# Crystals that contain thorium: picking a crystal by its Debye temperature

The search covers 15 crystals that contain thorium. The goal is a Debye temperature of 340.50 K within 20.00 K, calculated for each candidate in turn with PBEsol in the unnamed code.

The following table shows, for each candidate, the volume per atom that earlier calculations report.

| candidate | volume per atom (Å³) |
|---|---|
| ThNi2Si2 (I4/mmm) | 15.5 |
| ThMg2 (cubic Laves) | 25.2 |
| ThIn4C4 (I4/m) | 16.0 |
| Th3LaZn2 (Fmm2) | 25.9 |
| ThSn3 (Cu3Au type) | 25.7 |
| ThGeSe (I4/mmm) | 23.3 |
| ThAl4C4 (I4/m) | 12.4 |
| ThAsTe (P4/nmm) | 26.4 |
| ThNi2 (cubic Laves) | 15.6 |
| ThV2H2 (P6/mmm) | 12.3 |
| Th8Cd3Cu (P422) | 27.3 |
| ThMoB4 (Cmmm) | 11.1 |
| ThSn2O6 (P-31m) | 13.8 |
| ThPb (R-3m) | 29.1 |
| ThHf2O6 (C2/m) | 14.3 |

We pick candidates with a simple rule that holds for crystals that contain thorium: a larger volume per atom usually comes with a lower Debye temperature.

For ThHf2O6, the first candidate, you obtain 361.79 K. That is too high, so the next candidate has a larger volume per atom: ThNi2Si2, with 15.5 Å³. It gives 404.93 K. ThNi2Si2 goes against the rule of thumb and takes the value further from the target. Clearly the volume per atom alone does not decide, and you carry on. To bring the value down, you take ThIn4C4, with a larger volume per atom (16.0 Å³), and obtain 335.04 K. That matches the target of 340.50 K, and the search ends after three runs.